This example shows how to search 10 crystals of space group P-3m1 that contain selenium for a formation energy of -0.236 eV/atom, to within 0.050 eV/atom, by calculating the formation energy of one candidate at a time with vdW-DF-cx in SIESTA.

Here is the mean nearest-neighbour distance of each candidate, as found in earlier calculations.

| candidate | mean nearest-neighbour distance (Å) |
|---|---|
| MoSeS | 2.461 |
| SnTeSe | 2.914 |
| WTeSe | 2.630 |
| MoTeSe | 2.624 |
| Ga2TeSe | 2.528 |
| Hf3Se2S4 | 2.585 |
| In2TeSe | 2.768 |
| Hf2TiSe6 | 2.640 |
| Bi2Se | 3.036 |
| Al2TeSe | 2.569 |

In earlier results for crystals of space group P-3m1 that contain selenium, the mean nearest-neighbour distance and the formation energy mostly rise together, with a larger mean nearest-neighbour distance going with a higher formation energy. This tells us which candidate to pick.

The first candidate is Hf2TiSe6. Its formation energy comes out as -1.324 eV/atom. That is too low, so we pick a crystal with a larger mean nearest-neighbour distance: Bi2Se, whose mean nearest-neighbour distance is 3.036 Å. It gives -0.191 eV/atom. That is close enough to the target of -0.236 eV/atom, so the search ends with this crystal.